This search goes through 13 crystals of space group Pbcn to find one whose maximum atomic spin moment is 4.4 μB, within 0.2 μB. Candidates are run one at a time with PBE+U in VASP 6.6.1.

The table below lists the volume per atom of every candidate, as known from earlier calculations.

| candidate | volume per atom (Å³) |
|---|---|
| Gd2INCl2 | 28.2 |
| FeCuF4 | 12.3 |
| LiMnF4 | 11.1 |
| MnAgF4 | 14.6 |
| EuPtCl4 | 25.9 |
| InNiF4 | 14.4 |
| NbVO4 | 11.3 |
| EuB2O4 | 12.8 |
| Gd2NCl3 | 23.1 |
| Rb2MnO2 | 20.7 |
| NaCoF4 | 13.0 |
| GdAgCl4 | 28.2 |
| CoHgF4 | 14.2 |

The search is guided by a trend seen in earlier results for crystals of space group Pbcn. Those with a larger volume per atom mostly also have a larger maximum atomic spin moment. Our first calculation, for NbVO4, gives a maximum atomic spin moment of 1.8 μB. The result is below the target. We move to a crystal with a larger volume per atom, Gd2NCl3 at 23.1 Å³, and obtain 6.9 μB. The result is above the target. We move to a crystal with a smaller volume per atom, MnAgF4 at 14.6 Å³, and obtain 3.9 μB. Since the value is too low, we pick Rb2MnO2, whose volume per atom is larger at 20.7 Å³. The calculation gives 4.5 μB. This is the crystal the search was looking for.